The task is to find the biaxial strain in the (001) plane that brings the mean nearest-neighbour distance of Al6Co2RhRu3 (Cm) to 2.518 Å within 0.003 Å. I use PBE in CP2K for each run. Only the following settings can be computed: -3.6, -2.4, -1.2 and 0 %.

Starting at 0 %, I get 2.524 Å. -1.2 % is the next setting I try, because the value is too high and stretching a crystal usually moves its atoms apart. It yields 2.509 Å. No setting meets the tolerance. -1.2 % and 0 % are neighbours and bracket the target of 2.518 Å, yet both miss it. I take 0 % as the closest, with 2.524 Å, and note that linear interpolation puts the target at about -0.5 %.